Here the search runs over 12 films that contain germanium: the aim is a minimum direct gap of 0.69 eV, within 0.07 eV, and each candidate is calculated on its own with PBEsol in GPAW. Previous calculations supply the mean nearest-neighbour distance of all the candidates, gathered in the table below.

```
candidate        crystal structure    film  mean nearest-neighbour distance (Å)
TiGe2O6(001)                  C2/c  10.5 Å                                1.784
SiGe5C2(11-20)                P3m1   9.0 Å                                2.127
Ge2SnTe2Se(010)                 Cm   8.3 Å                                2.767
GeSe2(110)                   I-42d  14.3 Å                                2.333
ZrSiGe2O8(100)                Cmmm   9.3 Å                                1.839
Si2GeC(100)                 Pmn2_1   9.7 Å                                2.001
GePbSeS(010)                Pmn2_1  11.5 Å                                2.615
MgGeO3(100)                   Pnma   7.7 Å                                1.876
Ge2BiSbTe5(010)                 Cm  12.1 Å                                2.814
Ge2TeS(11-20)                  R3m   4.0 Å                                2.519
Ge2TeSe(11-20)                 R3m   4.1 Å                                2.618
ZrGeTe4(110)                Cmc2_1   7.7 Å                                2.711
```

Looking at earlier results for films that contain germanium, a larger mean nearest-neighbour distance generally comes with a smaller minimum direct gap. This trend, limited to films that contain germanium, shapes the search.

The first candidate is Ge2BiSbTe5(010), with a minimum direct gap of 0.51 eV. The last result is too low. Going to a smaller mean nearest-neighbour distance means ZrGeTe4(110), with 2.711 Å, and its result is 0.60 eV. A linear estimate from the two latest results places the target at about 2.608 Å in mean nearest-neighbour distance. GePbSeS(010), at 2.615 Å, is the closest remaining candidate, giving 0.76 eV. This crystal is the one the search set out to find.